### Selecting one of the crystals of space group Cm by effective hole mass

Among 13 crystals of space group Cm, one is sought whose effective hole mass equals 2.84 mₑ to within 0.06 mₑ. Calculations with PBE in VASP 6.6.1 are made for a single candidate at a time. Each structure had already been relaxed with PBEsol, and these calculations were performed on the resulting geometries. The minimum direct gap of each candidate is known from earlier calculations and is listed below.

| candidate | minimum direct gap (eV) |
|---|---|
| Sc3AlBN5 | 1.18 |
| CdHgSn2Te4 | 0.64 |
| HfSiC2 | 0.92 |
| InBN2 | 0.89 |
| Si3Ge | 0.67 |
| Si5SnC6 | 1.24 |
| YScAl4N6 | 2.80 |
| Zn2CdHgTe4 | 0.50 |
| Ge5Te4S | 0.46 |
| Sc2GaIn2N5 | 1.96 |
| Al2Ga2As3P | 1.07 |
| TaNbAl2O8 | 3.93 |
| Sc3AlGaN5 | 1.40 |

Earlier results for crystals of space group Cm show that those with a larger minimum direct gap mostly have a larger effective hole mass, and this guides the choice of candidates.

Starting with Si5SnC6 gives an effective hole mass of 0.54 mₑ. With the value below the target, a candidate with a larger minimum direct gap is needed, and TaNbAl2O8 (3.93 eV) gives 2.82 mₑ. That matches the target of 2.84 mₑ to within tolerance, so this crystal is the one sought, found after two runs.